**Choosing one of the crystals of space group F-43m that contain fluorine by its formation energy**

My aim was to find a crystal among 11 crystals of space group F-43m that contain fluorine with a formation energy of -2.881 eV/atom, allowing a deviation of 0.060 eV/atom. Each candidate was calculated separately with PBE+U in VASP.

Since the mean atomic mass was already available for all candidates, I collected it in this table.

| candidate | mean atomic mass (u) |
|---|---|
| FeAg4F7 | 51.7 |
| MnCu4F7 | 36.8 |
| Tl4NiF7 | 84.1 |
| NiCu4F7 | 37.2 |
| Na4CrF7 | 23.1 |
| Li4FeF7 | 18.0 |
| Li4VF7 | 17.6 |
| NiAg4F7 | 51.9 |
| FeCu4F7 | 36.9 |
| Na4FeF7 | 23.4 |
| Tl4FeF7 | 83.9 |

Earlier results for crystals of space group F-43m that contain fluorine show that those with a higher mean atomic mass mostly have a higher formation energy. I used this to guide my choice.

The first candidate I calculated was Li4FeF7, and its formation energy came out as -3.035 eV/atom.

This was too low, so I chose a crystal with a higher mean atomic mass next: Na4FeF7, whose mean atomic mass is 23.4 u. It gave -2.791 eV/atom.

A straight line through the last two results puts the target at a mean atomic mass of about 21.4 u. Of the candidates left, Na4CrF7 (23.1 u) comes nearest, and it gave -2.921 eV/atom.

I reached the target with Na4CrF7 at -2.921 eV/atom, after three runs.